A target density of 3.012 g/cm³ for Sc (hcp), within 0.020 g/cm³, is approached by varying the pressure, with each run computed using PBE in ABINIT 10.8.3. No settings other than 0, 1.5, 3 and 6 GPa were available for the calculations.

At 6 GPa, a value of 3.326 g/cm³ is obtained.

1.5 GPa was tried next, because the value so far was too high and pressure raises the density. It gave 3.104 g/cm³.

A linear estimate from the last two runs places the target near -0.4 GPa, so the closest available setting, 0 GPa, is used next and yields 3.022 g/cm³.

The result falls within the tolerance, and the search was terminated at this point.